# K3TeF (Pm-3m): biaxial strain in the (001) plane required for a specified mean nearest-neighbour distance

The task is to find the biaxial strain in the (001) plane at which the mean nearest-neighbour distance of K3TeF (Pm-3m) reaches 2.81 Å, within 0.01 Å. Each run is a PBE+D3(BJ) calculation in CP2K. The workflow accepts -2.4, -1.2, 0, +1.2 and +2.4 % as settings and no others.

At 0 %, the first run yields 2.83 Å. −2.4 % is chosen next because the value is too high and stretching a crystal usually moves its atoms apart. The calculation returns 2.78 Å. A straight line through the last two runs reaches the target at about −1.0 %. The nearest available setting is −1.2 %, which gives 2.81 Å. The result matches the target 2.81 Å within the tolerance, so no further runs are needed.